## Which of the crystals of space group C2/m has the wanted maximum zone-centre phonon frequency without LO shift

Using MACE-MPA-0+D3(BJ) in MACE 0.3.16, candidates from 11 crystals of space group C2/m are calculated one after the other until one has a maximum zone-centre phonon frequency without LO shift within 30.0 cm⁻¹ of 267.4 cm⁻¹. Below, each candidate with its mean atomic mass, which is known beforehand.

\begin{tabular}{lr}
\hline
candidate & mean atomic mass (u) \\
\hline
Mg2ZnCl6 & 36.3 \\
Ce3ZrO8 & 53.3 \\
AlGaS3 & 38.6 \\
CsLuS2O8 & 41.7 \\
AlGaO3 & 28.9 \\
In4Se3S & 91.0 \\
ScInCu2O4 & 43.9 \\
MgSiO3 & 20.1 \\
GaCuBr4 & 75.5 \\
AlGaSe3 & 66.7 \\
ZrHf2TiS8 & 62.7 \\
\hline
\end{tabular}

Guiding the choice: in earlier results for crystals of space group C2/m, those with a higher mean atomic mass mostly had a lower maximum zone-centre phonon frequency without LO shift.

A first calculation on GaCuBr4 returns 217.3 cm⁻¹. Since this falls short, a candidate with a lower mean atomic mass is chosen: ZrHf2TiS8 (62.7 u), which returns 338.9 cm⁻¹. A linear estimate from the last two results places the target near a mean atomic mass of 70.2 u. The closest remaining candidate is AlGaSe3 (66.7 u), which gives 296.5 cm⁻¹. That matches the target within tolerance, and the search ends with this crystal.